Selecting among crystals of space group Imm2 by band gap

The runs below search 12 crystals of space group Imm2 for one with a band gap of 1.427 eV, within 0.200 eV. Candidates are taken in turn, and each is calculated with r2SCAN in VASP 6.6.1. The crystal structures used here had already been relaxed with PBEsol before these calculations were run. For every candidate, the mean atomic mass is known in advance and is listed in the following table.

```
candidate   mean atomic mass (u)
Si4GeC                      32.8
LaScAl2O6                   33.4
Hf2SiSnO8                   52.6
CrCd2Ge2                    84.4
Al2B3N5                     15.6
MgZnHg3Te5                 132.9
HfSi2GeO8                   36.3
NiPtMo                     116.6
Ga5SbAs2P2                  68.2
CsRbSnI5Br                 116.8
BaCaZr2O6                   45.6
ScTaNb2Mn2                  86.9
```

For crystals of space group Imm2, earlier results show that the mean atomic mass and the band gap mostly move in opposite directions, with a higher mean atomic mass usually meaning a smaller band gap. This pattern guided which candidates were tried.

1. The search begins with CrCd2Ge2, and the calculation gives 0.000 eV.
2. The value falls short, so Hf2SiSnO8 is calculated next, as its mean atomic mass of 52.6 u is lower. This gives 3.215 eV.
3. According to a linear estimate based on the last two results, a mean atomic mass of about 70.3 u should meet the target. Of the remaining candidates, Ga5SbAs2P2 lies closest at 68.2 u, and the calculation returns 0.874 eV.

The search ended after three runs without a match. Taken together, the results so far and the rule that guided the search point to a crystal with a mean atomic mass between 52.6 u and 68.2 u, but none of the untried candidates falls in that range. The closest result was that of Ga5SbAs2P2, at 0.874 eV.